Among 13 films with (11-20) faces, one with an ionisation energy of 6.85 eV, within 0.04 eV, is sought. Candidates are calculated one at a time with PBE0@PBE in GPAW. Structures had been relaxed with PBE before these calculations. Earlier calculations provide the band gap of every candidate, listed below.

```
candidate           crystal structure                    film  band gap (eV)
CdPbSeS(11-20)                    R3m                   8.5 Å          3.184
MgZnTe2(11-20)                   P3m1                   8.9 Å          3.630
AlN(11-20)                          –  8 Å, Al at the surface          4.644
SiC3(11-20)                       R3m                   5.7 Å          1.915
Zn3TeSeS(11-20)                  P3m1                   4.1 Å          4.202
SiC(11-20)                   wurtzite         7.7 Å, H-capped          4.735
ZnCd3Te2Se2(11-20)               P3m1                  11.1 Å          2.584
AlGa2As2P(11-20)                 P3m1                   4.0 Å          3.228
AlH3(11-20)                      R-3c                   9.0 Å          3.727
Al3In2N5(11-20)                     –  8 Å, In at the surface          2.434
AlGaInP3(11-20)                  P3m1                   4.0 Å          3.482
Al3As2P(11-20)                   P3m1                   6.0 Å          1.682
Zn2TeSe(11-20)                    R3m                   4.2 Å          3.945
```

Earlier results for films with (11-20) faces show that a larger band gap mostly goes with a higher ionisation energy. This guides the choice among the candidates. Al3In2N5(11-20) comes first and gives 6.01 eV. To bring the value up, Zn3TeSeS(11-20) with a larger band gap (4.202 eV) is calculated next: 6.85 eV. With the result inside the tolerance of the target, this crystal is the one sought. The search took two runs.